Search over biaxial strain in the (001) plane for a set strain normal to the plane in ZnSe (zinc blende)

This brief seeks the biaxial strain in the (001) plane that brings the strain normal to the plane of ZnSe (zinc blende) to -1.38 % within 0.10 %, using PBE in SIESTA. Runs can be performed only at -1, -0.5, +0.5 and +1 %.

A first run at +0.5 % yields -0.66 %. +1 % is chosen next because the value is too high and a crystal that is stretched in a plane usually gets thinner across it. It gives -1.33 %. That is close enough to -1.38 %, and the search finishes here.